The aim was to find the pressure at which SrCaO2 (R-3m) has a density of 4.26 g/cm³, to within 0.01 g/cm³, using PBE calculations in VASP 6.6.1. Calculations are available only at 0, 2, 4 and 6 GPa, so the answer is limited to these settings.

A first calculation at 0 GPa yields 4.18 g/cm³. So far the result is too low. Because pressure raises the density, the search continued with 2 GPa and obtained 4.27 g/cm³. At 2 GPa we obtain 4.27 g/cm³, close enough to 4.26 g/cm³, and the search is complete after two runs.